The question is which pressure brings the mean nearest-neighbour distance of TiCo2MoSi2 (Pmc2_1) to 2.3272 Å, within 0.0020 Å. Calculations with PBEsol in GPAW 26.7.0 answer it. The set of possible settings is limited to 0, 4, 8 and 16 GPa.

The search starts at 4 GPa. The result is 2.3377 Å. So far the result is too high. Since pressure usually brings the atoms closer together, the next setting is 16 GPa. It gave 2.3047 Å. A straight line through the last two runs reaches the target near 7.8 GPa. The nearest available setting is 8 GPa. It gives 2.3260 Å. This is within the tolerance. The search ends.